**Which of the crystals that contain sodium has the required formation energy**

We seek, among 9 crystals that contain sodium, a crystal whose formation energy is -0.2689 eV/atom to within 0.0400 eV/atom. Each candidate is calculated in turn using SCAN in GPAW 26.7.0. The table lists the volume per atom of every candidate, taken from earlier calculations.

```
candidate              volume per atom (Å³)
NaSrSb (half-Heusler)                  36.8
NaSrP (half-Heusler)                   29.0
Na3Sb (Fm-3m)                          25.8
NaGaS2 (I-42d)                         22.8
CsNaSe (half-Heusler)                  40.3
NaSrAs (half-Heusler)                  31.0
KNaSe (half-Heusler)                   31.9
NaAu5 (P6/mmm)                         20.3
NaZn2CuH6 (Fm-3m)                       8.9
```

The choice is guided by a trend seen in earlier results for crystals that contain sodium: a larger volume per atom mostly comes with a lower formation energy.

We begin with NaZn2CuH6 and obtain 0.2912 eV/atom. The value exceeds the target, so the choice moves to a larger volume per atom. NaGaS2 (22.8 Å³) gives -1.1333 eV/atom. The result falls short of the target. We therefore choose NaAu5, whose volume per atom is smaller (20.3 Å³), and obtain -0.2412 eV/atom. Since this agrees with the target -0.2689 eV/atom, the crystal sought has been found.